Among 9 films that contain selenium, we looked for a crystal with an electron affinity of 2.7 eV, within 0.1 eV. Each candidate was calculated separately with HSE06 in the unnamed plane-wave code.

The table below gives the band gap for each candidate, taken from calculations made earlier.

\begin{tabular}{lrrr}
\hline
candidate & crystal structure & film & band gap (eV) \\
\hline
Cd2SeS(110) & I-42d & 6.3 Å & 2.50 \\
Zn2BeTeSe2(11-20) & P3m1 & 4.0 Å & 3.62 \\
Sr5TeSe4(100) & I4/m & 19.9 Å & 2.83 \\
CuBSe2(110) & I-42d & 7.4 Å & 2.23 \\
Zn4CdTe4Se(100) & Imm2 & 8.6 Å & 2.56 \\
GaCdSbSe(11-20) & R3m & 15.1 Å & 1.48 \\
ZnHgSe2(100) & Pna2\_1 & 14.3 Å & 1.52 \\
Mg2Cd3Te3Se2(010) & Cm & 8.9 Å & 2.65 \\
Mg2ZnCdSe4(100) & I-42m & 5.9 Å & 1.71 \\
\hline
\end{tabular}

We used a trend seen in earlier results for films that contain selenium: a larger band gap mostly went with a smaller electron affinity. The calculation for the first candidate, Cd2SeS(110), gave 3.8 eV. Since the value was too high, the next candidate had a larger band gap. This was Zn2BeTeSe2(11-20), with a band gap of 3.62 eV, and it gave 2.8 eV. That result matched 2.7 eV within the tolerance, so the search stopped after two runs.